We looked for a crystal among 12 crystals that contain selenium whose minimum direct gap is 2.039 eV, within 0.070 eV, calculating one candidate at a time using optB88-vdW in VASP 6.6.1. Be aware that the structures were not relaxed with the same method. The relaxation was done earlier with r2SCAN.

We already know the mean atomic mass for all candidates, as shown below.

| candidate | mean atomic mass (u) |
|---|---|
| Sc2AlGaSe6 (Cm) | 66 |
| BeCd3SeS3 (R3m) | 65 |
| LaScSe3 (Pnma) | 84 |
| Mg2ZnSe2S (Cmc2_1) | 51 |
| Mg2CdSe2S (Cmc2_1) | 59 |
| ZrHfSe4 (P2_1/m) | 98 |
| Lu2Se3 (Immm) | 117 |
| Zr2HfPb3Se9 (P3m1) | 113 |
| LaInSe3 (Pnma) | 98 |
| MgCd4Te3Se2 (R3m) | 101 |
| Mg2HgSe2S (Cmc2_1) | 73 |
| Zn2CdTe2Se (Cm) | 96 |

For crystals that contain selenium, previous calculations suggest a simple rule: where the mean atomic mass is higher, the minimum direct gap is mostly smaller. The next candidate is picked accordingly.

1. The first candidate is Sc2AlGaSe6, whose minimum direct gap comes out at 0.515 eV.
2. The value falls short, which points to a crystal with a lower mean atomic mass. Next is Mg2ZnSe2S (51 u), giving 2.462 eV.
3. A linear estimate from the last two results points to a mean atomic mass near 54 u. The closest remaining candidate is Mg2CdSe2S, at 59 u, which yields 2.087 eV.

That matches the target of 2.039 eV, and the search ends with this crystal.